## Setting the in-plane stress of Si3Sn (Fmm2) by varying the biaxial strain in the (010) plane

Calculations with PBEsol in GPAW are used to find the biaxial strain in the (010) plane at which the in-plane stress of Si3Sn (Fmm2) equals −1.06 GPa within 0.20 GPa. Only the settings -1.5, -0.75, +0.75 and +1.5 % are available for calculation, and no values in between can be run.

A first run at −1.5 % yields −2.03 GPa.
It is known that more stretching needs more tensile stress. Because the current value is too low, the next run used +0.75 % and obtained 0.94 GPa.
A straight line through the last two runs reaches the target at about −0.77 %. The nearest available setting, −0.75 %, gives −0.99 GPa.
At −0.75 %, the value of −0.99 GPa meets the target of −1.06 GPa, after three runs in all.